**Determination of the share of Mg replaced by Ca that gave Mg2Ge (antifluorite) the wanted shear modulus**

Calculations with PET-OMAD-S in UPET 0.3.1 were run to find the share of Mg replaced by Ca that brought the shear modulus of Mg2Ge (antifluorite) to 18.44 GPa within 0.40 GPa. The available runs covered 0, 12.5, 50, 75 and 100 %, and nothing in between or beyond.

Run one was done at 75 % and gave 19.17 GPa. The first value was above the target. A probe at 100 % was made next and yielded 18.17 GPa. The result met the target of 18.44 GPa within the tolerance, so no further runs were made.